### Finding the shear strain between [010] and [100] at which CsRbPdIBr5 (Imm2) reaches a target mean nearest-neighbour distance

The goal is a mean nearest-neighbour distance of 2.7632 Å for CsRbPdIBr5 (Imm2), within 0.0004 Å, by adjusting the shear strain between [010] and [100]. The runs below were done with PBEsol in VASP 6.6.1. Of all the settings one might want, only 0, +1.5, +3 and +4.5 % can actually be computed.

The first run, at 0 %, gives 2.7722 Å.

The first run used a setting at one end of the range, and its value came out too high. That leaves only the settings on one side, so the next run uses +1.5 %. It gives 2.7694 Å.

Fitting a straight line to the last two runs gives roughly +4.8 %. Taking the nearest available setting, +4.5 %, the result is 2.7633 Å.

That is within tolerance of the target, so the search stops here.